Target: a volume per atom of 18.383 Å³ for ZrW2 (cubic Laves), within 0.050 Å³. Setting varied: biaxial strain in the (001) plane. Method: EAM in LAMMPS. Only the settings -3.6, -2.4, -1.2 and 0 % can be used here, so any value in between has to be judged from these runs.

The first run, at -1.2 %, gives 18.268 Å³. The current value is too low, and stretching a crystal usually gives it more volume. This points to 0 % as the next setting. The run gives 18.512 Å³. Between the neighbouring settings -1.2 % and 0 % the result passes through the target of 18.383 Å³, but neither setting lands inside the tolerance. The best available is -1.2 %, giving 18.268 Å³. A straight-line estimate places the crossing near -0.6 %.